This study searches for the pressure that brings the density of GeSiC2 (R3m) to 3.991 g/cm³, to within 0.200 g/cm³, using PBE+D3(BJ) calculations in VASP. Only the settings 0, 1, 2 and 4 GPa were available for the runs.

The first run, at 0 GPa, gives 3.400 g/cm³. At this point the result is too low. It is known that pressure raises the density. This points the search toward 2 GPa, where the value is 4.434 g/cm³. A linear estimate from the last two results places the target near 1.1 GPa, so the next run is at 1 GPa, the closest available setting. It yields 3.583 g/cm³. Both neighbouring settings, 1 GPa and 2 GPa, miss the tolerance, although the target of 3.991 g/cm³ lies between their results. The search therefore reports 1 GPa as the closest, with 3.583 g/cm³. Interpolating linearly between the two results gives an estimate of about 1.5 GPa.